At which biaxial strain in the (100) plane does the volume per atom of Ni2PdPtSi4 (Pm) come to 14.01 Å³, within 0.03 Å³? Calculations with PBE, performed in VASP, are used to answer this. Calculations are available only at the following settings: -2, -1, 0, +1 and +2 %.

A first calculation at 0 % yields 13.70 Å³. At this stage the result is too low. It is known that stretching a crystal usually gives it more volume. The search therefore moves to +2 %, where the value is 14.03 Å³. The result agrees with the target of 14.01 Å³ within the tolerance, so no further runs are needed.